In this section I look for the biaxial strain in the (001) plane that brings the band gap of AlInCu2S4 (I-4) to 0.665 eV, within 0.006 eV, with calculations done in VASP 6.6.1 at the PBE level. Only the settings -2, -1, 0, +1 and +2 % were available for the runs.

I started with a run at 0 %, which gives 0.702 eV.

Because the value is too high and the direction is not yet known, the next run was made at +1 %, and it gives 0.666 eV.

This meets the target of 0.665 eV within the tolerance, which brought the search to an end.